The target is a work function of 5.26 eV for NbTe2 (single layer), with a tolerance of 0.01 eV. The biaxial strain in its plane is varied between runs, each calculated with rSCAN in GPAW. At settings other than -1.2, 0, +1.2 and +2.4 %, no runs could be done.

The first run, at +2.4 %, gives 5.30 eV. The first run was made at one end of the available range of settings, and its value was too high. Only settings on one side therefore remain, and the next run, at +1.2 %, gives 5.26 eV. The deviation from the target is now within the tolerance, and the search is concluded.